Task: tune the pressure until Y2HfTiO7 (Cm) has a lattice parameter c of 5.7875 Å, within 0.0070 Å. All runs are r2SCAN in the unnamed code. The available settings are limited to 0, 2.5, 5 and 10 GPa, and the answer must be sought among these.

We started at 2.5 GPa and got 5.7547 Å.

The value so far is too low. Since pressure usually shortens the lattice parameters, the next run uses 0 GPa, which gives 5.7862 Å.

That matches 5.7875 Å within the tolerance. Search finished.